I wanted to know at which strain along [0001] under uniaxial stress the uniaxial stress of AlGa2InSb4 (R3m) would come to −0.60 GPa, within 0.10 GPa. This was worked out with SevenNet-0 calculations in SevenNet. Because runs were possible at -3, -1.5, +1.5 and +3 % only, the search was restricted to this set of settings.

A first run was made at −3 %. It gave −1.27 GPa.

At this point the value was too low. From physics, more stretching needs more tensile stress. Following this, −1.5 % was run next and gave −0.67 GPa.

The result was within the tolerance, and the search ended here after two runs.